### Search over biaxial strain in the (110) plane for a target mean nearest-neighbour distance in CdTe (zinc blende)

The question is at which biaxial strain in the (110) plane the mean nearest-neighbour distance of CdTe (zinc blende) reaches 2.8001 Å, within 0.0010 Å. Calculations with PET-OMAD-S in UPET answer it. Runs are available only at -1.5, -1, -0.5 and 0 %.

Run one is at 0 % and gives 2.8129 Å.

So far the result is too high. Because stretching a crystal usually moves its atoms apart, the search moved to −1 %. That run gave 2.8001 Å.

This is within the tolerance of the target, so the search stops.